Searching crystals that contain tantalum for one with the wanted density of states near the Fermi level

Here is the search for a density of states near the Fermi level of 0.290 states/eV per atom, within 0.020 states/eV per atom, among 9 crystals that contain tantalum. The density of states near the Fermi level was calculated for one candidate at a time, with MS2 in GPAW. The crystal structures themselves come from an earlier relaxation with PBE.

The mean atomic mass of every candidate is already known and is listed below.

```
candidate  structure  mean atomic mass (u)
TaVMoSi6          P2                    55
ZrTaCN           R3m                    75
TaNbCN          P3m1                    75
TaAlCoRu        P4mm                    92
TaSnS8          P422                    56
Ta2Co3Mo3       Amm2                   103
TaBrN           Cmmm                    92
TaCoPtRu        P4mm                   134
TaNbSiC       P4/mmm                    78
```

Past results for crystals that contain tantalum show the mean atomic mass and density of states near the Fermi level rising together for the most part, with a higher mean atomic mass generally meaning a higher density of states near the Fermi level. That shaped the order of the search.

For TaNbSiC, the first candidate, the density of states near the Fermi level came out as 0.503 states/eV per atom. With the result too high, I turned to TaSnS8, which has a lower mean atomic mass (56 u), and obtained 0.182 states/eV per atom. Being below the target, this pointed towards a higher mean atomic mass, so I took ZrTaCN next, with a mean atomic mass of 75 u, and got 0.299 states/eV per atom. So this is the crystal in question, and the search ended after three runs.